### Locating a wanted band gap among crystals of two elements

One candidate at a time, calculations with PBE0 in PySCF determine the band gap until one of 12 crystals of two elements gives 1.456 eV within 0.200 eV. The geometries rest on a prior relaxation with LDA, a different method from the one used for the values. The candidates and their known mean atomic masses are as follows.

```
candidate    structure  mean atomic mass (u)
SrO          rock salt                    52
AgCl         rock salt                    72
ZnO          rock salt                    41
CaO          rock salt                    28
SiC        zinc blende                    20
SiSn          wurtzite                    73
SiC               Imm2                    20
GeC        zinc blende                    42
Ge3Sn             P3m1                    84
SiGe7             P3m1                    67
SiSn              Pmma                    73
AlSb       zinc blende                    74
```

For crystals of two elements, earlier results link a higher mean atomic mass to a smaller band gap in most cases. The choice of the next candidate follows this trend.

The first result, for Ge3Sn, is 0.000 eV. Since the value lies below the target, the search picks SiGe7, whose mean atomic mass of 67 u is lower. It gives 1.324 eV. With this match, the search concludes after two runs.